# Selecting among crystals that contain manganese by density

Among 14 crystals that contain manganese, one with a density of 10.3 g/cm³, within 0.1 g/cm³, is sought. Calculations use AM05 in VASP, one candidate per run. Known mean atomic mass for all candidates is listed below.

<table>
<tr><th>candidate</th><th>mean atomic mass (u)</th></tr>
<tr><td>MnNi2Sb (Heusler)</td><td>74</td></tr>
<tr><td>MnCoAgGe (F-43m)</td><td>74</td></tr>
<tr><td>MnFeCo3Ni3 (P4mm)</td><td>58</td></tr>
<tr><td>Mn2NiPd3Ge3 (Amm2)</td><td>78</td></tr>
<tr><td>MnGaRh2 (Heusler)</td><td>83</td></tr>
<tr><td>MnPtSb (half-Heusler)</td><td>124</td></tr>
<tr><td>La2MnCoO6 (R-3)</td><td>49</td></tr>
<tr><td>MnNi2Pd3Ge3 (Amm2)</td><td>79</td></tr>
<tr><td>Ti3Mn3Sn2 (P-6m2)</td><td>68</td></tr>
<tr><td>Mn2ZnCoGe2 (P-6m2)</td><td>63</td></tr>
<tr><td>MnFeNi5Pd (P4/mmm)</td><td>64</td></tr>
<tr><td>MnFeAgGe (F-43m)</td><td>73</td></tr>
<tr><td>MnPdGe (P-62m)</td><td>78</td></tr>
<tr><td>Mn3Ge (Cu3Au type)</td><td>59</td></tr>
</table>

Earlier results for crystals that contain manganese show that those with a higher mean atomic mass mostly have a higher density. This guides the choice of the next candidate.

The search starts with MnPtSb: density is 10.7 g/cm³. The value is too high. MnGaRh2, whose mean atomic mass is lower at 83 u, gives 10.4 g/cm³. The result lies within the tolerance, so the search stops at this crystal.